## The biaxial strain in the (0001) plane required for a given mean nearest-neighbour distance of SiO2 (P6_3/mmc)

The mean nearest-neighbour distance of SiO2 (P6_3/mmc) depends on the biaxial strain in the (0001) plane. The setting at which it reaches 1.598 Å, within 0.002 Å, is located here by calculations with PBEsol in VASP 6.6.1. Calculations can be performed only at the following settings: -2.4, -1.2, 0, +1.2 and +2.4 %.

The search begins at 0 %, where the value obtained is 1.610 Å. At this stage the result is too high. It is known that stretching a crystal usually moves its atoms apart, and the search therefore moves to -2.4 %, where the value is 1.593 Å.

A straight line through the last two runs reaches the target at about -1.7 %. The nearest available setting is -1.2 %, which gives 1.601 Å. Between the adjacent settings -2.4 % and -1.2 % the result passes the target of 1.598 Å, yet neither falls within the tolerance. Interpolating linearly gives about -1.6 % as the point where the target would be reached. Of the two, -1.2 % comes closest, at 1.601 Å.

All runs discussed in this entry are summarised in the table below, in chronological order.

| strain (%) | mean nearest-neighbour distance (Å) |
|---|---|
| 0 | 1.610 |
| -2.4 | 1.593 |
| -1.2 | 1.601 |